The question addressed here is what thickness of a film with (110) faces gives KCl (CsCl type) an electron affinity of 1.407 eV, within 0.005 eV. It is answered by a sequence of PBE calculations in Quantum ESPRESSO 7.5. Calculations are available only at the following settings: 8.1, 10.8, 13.6 and 16.3 Å.

The search begins at 16.3 Å, where the result is 1.312 eV. At the extreme setting used first, the value was too low. This leaves only the settings on one side to be tried. The run at 10.8 Å gives 1.358 eV. The direction of the last step was correct, but its size was too small. Continuing in the same direction, the run at 8.1 Å gives 1.405 eV. This value meets the target of 1.407 eV within the tolerance, which concludes the search.

A complete list of the runs, arranged in the order in which they were made, is given in the table below.

| thickness (Å) | electron affinity (eV) |
|---|---|
| 16.3 | 1.312 |
| 10.8 | 1.358 |
| 8.1 | 1.405 |